Looking for the biaxial strain in the (0001) plane that gives GaInSe2 (R3m) a mean nearest-neighbour distance of 2.5644 Å (within 0.0010 Å). Using PBE+D3(BJ) in VASP. Settings are limited to -2.4, -1.6, -0.8 and 0 %. Other values cannot be run.

Initial setting 0 %. Got 2.5713 Å. So far the value is too high. We know that stretching a crystal usually moves its atoms apart. That points to −0.8 %, which gives 2.5645 Å. The result is within the tolerance. The search is finished after two runs.